Out of 14 films that contain phosphorus, we want the one with an ionisation energy of 5.96 eV within 0.08 eV. The ionisation energy comes from LDA calculations in CP2K 2026.2, done candidate by candidate. The atomic positions and cell shapes used here were obtained earlier with PBE. For each candidate, the band gap is known from earlier calculations and is given in the following table.

| candidate | crystal structure | film | band gap (eV) |
|---|---|---|---|
| K4ZnP2(11-20) | R-3m | 11.3 Å | 0.47 |
| Al5SbAs3P(11-20) | R3m | 8.2 Å | 0.96 |
| AlGaPN(11-20) | P3m1 | 5.2 Å | 1.19 |
| InP(110) | – | 8 Å, P at the surface | 1.10 |
| GaAlP2(11-20) | P3m1 | 11.7 Å | 1.42 |
| K2Pb2SbP(11-20) | P3m1 | 8.9 Å | 0.38 |
| Ga5As2P3(11-20) | R3m | 5.9 Å | 0.37 |
| In3AsP2(11-20) | P3m1 | 8.5 Å | 0.97 |
| Ga5As3P2(11-20) | R3m | 8.0 Å | 1.08 |
| Al3SbAsP(11-20) | P3m1 | 4.1 Å | 1.87 |
| Si15P2N18(0001) | – | 7 Å, P at the surface | 1.36 |
| AlTlAsP(010) | Pm | 10.4 Å | 0.81 |
| Al2Ga2AsP3(11-20) | R3m | 9.8 Å | 0.92 |
| Sc5PN4(001) | I4/m | 4.8 Å | 0.43 |

Among films that contain phosphorus, a larger band gap mostly goes with a higher ionisation energy, according to earlier results. This tells us where to look first. First up is Al5SbAs3P(11-20), with a result of 5.27 eV. Too low. The next candidate is Si15P2N18(0001), with a larger band gap of 1.36 eV, and it gives 6.11 eV. A straight line through the last two results puts the target at a band gap of about 1.29 eV. Of the candidates left, AlGaPN(11-20) comes nearest (1.19 eV), and it gives 5.54 eV. No crystal was found in this search. The rule we followed, read together with the values calculated so far, puts the band gap of the wanted crystal between 1.19 eV and 1.36 eV. We have no untried candidate in that interval, so the search stops. Of everything computed, Si15P2N18(0001) came nearest, with 6.11 eV.